Aim of these runs: find the biaxial strain in the (0001) plane at which the density of LaPt5 (P6/mmm) comes to 17.048 g/cm³ within 0.070 g/cm³. Method: PBEsol, program: GPAW 26.7.0. The settings available to me are -3, -1.5, 0, +1.5 and +3 %, and no others.

Run 1, at −1.5 %, gives 17.191 g/cm³. The last result is too high, and stretching a crystal usually lowers its density. I therefore chose +1.5 % as the next setting. Result: 16.523 g/cm³. With the target between the values at −1.5 % and +1.5 %, I pick 0 % between them. It gives 16.854 g/cm³. No setting reaches 17.048 g/cm³ within the tolerance. The neighbouring settings −1.5 % and 0 % give results on either side of it, but neither is close enough. The closest is −1.5 %, at 17.191 g/cm³. A straight line between the two results reaches 17.048 g/cm³ at about −0.9 %.